NbAg3S4 (P-43m): finding the share of S replaced by Te for a given refractive index

The refractive index of NbAg3S4 (P-43m) is to be brought to 2.45, within 0.02, by choosing the share of S replaced by Te. Each run is a PBEsol calculation in VASP 6.6.1. Restrict the search to 0, 25, 50 and 75 %, since these are the only settings at which runs can be carried out.

Run 1 at 50 %: 2.61. Since the result exceeds the target and one run gives no direction, we next try 25 % and obtain 2.46. This falls within the tolerance, which ends the search.